At which thickness of a hydrogen-capped film with (100) faces does the minimum direct gap of SiGe (Pnma) come to 0.63 eV, within 0.01 eV? This is answered with calculations using PBE in VASP. The choice is limited to 9.8, 13.1, 16.3 and 19.6 Å, because runs were possible only at these settings.

A first run at 16.3 Å results in 0.43 eV. This lies below the target. To find out which way to go, a second run is made at 9.8 Å, and it gives 0.63 eV. The result lies close enough to 0.63 eV to count as a match, and the search stopped here.